The candidates are 13 films that contain tungsten, and the target is a surface energy of 2.4 J/m², within 0.1 J/m². Calculations with PBE in VASP 6.6.1 treat them one at a time.

Earlier calculations provide the mean nearest-neighbour distance of all candidates, as summarized below.

```json
[
  {"candidate": "TiVW2N2(100)", "crystal structure": "Imm2", "film": "8.4 Å", "mean nearest-neighbour distance (Å)": 2.0584},
  {"candidate": "WSi2(101)", "crystal structure": "I4/mmm", "film": "9.0 Å", "mean nearest-neighbour distance (Å)": 2.5658},
  {"candidate": "TaNbW3(110)", "crystal structure": "I4mm", "film": "6.8 Å", "mean nearest-neighbour distance (Å)": 2.7214},
  {"candidate": "WMo3(0001)", "crystal structure": "R-3m", "film": "4.6 Å", "mean nearest-neighbour distance (Å)": 2.4789},
  {"candidate": "BaWO4(001)", "crystal structure": "I4_1/a", "film": "12.9 Å", "mean nearest-neighbour distance (Å)": 1.9658},
  {"candidate": "Ta2WMo2(010)", "crystal structure": "Cm", "film": "4.5 Å", "mean nearest-neighbour distance (Å)": 2.5960},
  {"candidate": "ZrWN2O2(010)", "crystal structure": "Pc", "film": "15.3 Å", "mean nearest-neighbour distance (Å)": 1.9371},
  {"candidate": "Li4WO4(101)", "crystal structure": "I4/m", "film": "5.9 Å", "mean nearest-neighbour distance (Å)": 1.9162},
  {"candidate": "NbW(010)", "crystal structure": "Cmmm", "film": "11.4 Å", "mean nearest-neighbour distance (Å)": 2.7599},
  {"candidate": "Ta2WSi6(001)", "crystal structure": "C222", "film": "13.1 Å", "mean nearest-neighbour distance (Å)": 2.5507},
  {"candidate": "VWO4(100)", "crystal structure": "Cmmm", "film": "10.0 Å", "mean nearest-neighbour distance (Å)": 1.9054},
  {"candidate": "CuW(110)", "crystal structure": "P4/mmm", "film": "11.2 Å", "mean nearest-neighbour distance (Å)": 2.5885},
  {"candidate": "WP(100)", "crystal structure": "Pnma", "film": "11.4 Å", "mean nearest-neighbour distance (Å)": 2.4583}
]
```

Earlier results for films that contain tungsten show that those with a larger mean nearest-neighbour distance mostly have a higher surface energy, and this guides the choice of candidates.

First, NbW(010) is calculated, giving a surface energy of 2.7 J/m².

This is too high, so a crystal with a smaller mean nearest-neighbour distance is next: TaNbW3(110), with 2.7214 Å. It gives 3.0 J/m².

Against the rule of thumb, the value for TaNbW3(110) is further from the target than before. The mean nearest-neighbour distance is therefore not all that counts, and further candidates follow. Since the result exceeds the target, the next choice is Ta2WSi6(001), whose mean nearest-neighbour distance of 2.5507 Å is smaller. It yields 2.2 J/m².

A straight line through the last two results puts the target at a mean nearest-neighbour distance of about 2.5934 Å. Of the remaining candidates, Ta2WMo2(010) comes nearest with 2.5960 Å and gives 2.8 J/m².

With the result above the target, the search moves to a smaller mean nearest-neighbour distance and takes WSi2(101) (2.5658 Å), which gives 2.1 J/m².

A value that is too low calls for a larger mean nearest-neighbour distance, so CuW(110), whose mean nearest-neighbour distance is 2.5885 Å, is calculated next, giving 2.4 J/m².

With this result the crystal sought is found, and no further candidates are examined.